Candidate search for a given minimum direct gap among crystals that contain beryllium

The question is which of 10 crystals that contain beryllium reaches a minimum direct gap of 1.694 eV within 0.200 eV. Calculations with PBEsol in Quantum ESPRESSO address one candidate at a time.

The mean nearest-neighbour distance of each candidate is known from earlier calculations:

| candidate | mean nearest-neighbour distance (Å) |
|---|---|
| MgBe3Te4 (P-43m) | 2.4995 |
| Mg3Be2Se4S (I-4m2) | 2.3801 |
| Zn3BeCd3Se7 (R3m) | 2.4333 |
| Zn3BeSe4 (P3m1) | 2.3559 |
| MgBe2N2 (P-3m1) | 1.8511 |
| BeWO4 (F-43m) | 1.6413 |
| BeHgS2 (R3m) | 2.1902 |
| ZnBe3O4 (I-42m) | 1.6946 |
| Be4CdS5 (R3m) | 2.1255 |
| KBeSb (P6_3mc) | 2.7382 |

The choice relies on earlier results for crystals that contain beryllium: where the mean nearest-neighbour distance is larger, the minimum direct gap is mostly smaller.

1. The search begins with BeHgS2, which gives 0.783 eV.
2. The value is too low. MgBe2N2, with a smaller mean nearest-neighbour distance of 1.8511 Å, comes next and gives 5.056 eV.
3. A straight line through the last two results puts the target at a mean nearest-neighbour distance of about 2.1179 Å. Nearest among those left: Be4CdS5 (2.1255 Å), giving 1.831 eV.

This crystal matches the target of 1.694 eV. The search ends after three runs.